Target effective hole mass for CaBr2 (rutile): a scan over strain along [110] under uniaxial stress

We seek the strain along [110] under uniaxial stress for which the effective hole mass of CaBr2 (rutile) equals 1.599 mₑ within 0.005 mₑ. The calculations are done with PBEsol using VASP 6.6.1. The set of possible settings was limited to -2, -1, 0, +1 and +2 %.

A first calculation at 0 % returns 1.617 mₑ. The value exceeds the target. A second run at +1 % is needed to find the direction. It yields 1.640 mₑ. The last two runs suggest, on a straight line, a setting of about -0.8 %. The closest available choice is -1 %, which gives 1.596 mₑ. The result is within the tolerance. No further runs are needed.